Which of 10 crystals that contain sulfur has a mean nearest-neighbour distance of 2.8070 Å, within 0.0200 Å? To answer this, the candidates are calculated one at a time with LDA in SIESTA.

The table below lists the mean atomic mass of each candidate. These values are already known.

| candidate | mean atomic mass (u) |
|---|---|
| Li2BiSbS4 (Pmma) | 59 |
| GeSn2Te3SeS2 (P3m1) | 93 |
| CdS (P6_3mc) | 72 |
| Bi4Te3S3 (R3m) | 131 |
| ZrSnTeS3 (P3m1) | 72 |
| GeSnS2O2 (Cmmm) | 48 |
| MgSnSeS (R3m) | 64 |
| CaMgS2 (P4/mmm) | 32 |
| Mo4TeSe5S2 (P3m1) | 81 |
| Bi3Sb3Te6SeS2 (Cm) | 127 |

Earlier results for crystals that contain sulfur show that those with a higher mean atomic mass mostly have a larger mean nearest-neighbour distance. This guides the choice.

First, Bi3Sb3Te6SeS2 is calculated. The result is 2.9647 Å.

This lies above the target. A crystal with a lower mean atomic mass is tried next: GeSn2Te3SeS2, at 93 u. The result is 2.8011 Å.

So this crystal meets the target of 2.8070 Å. The search stops.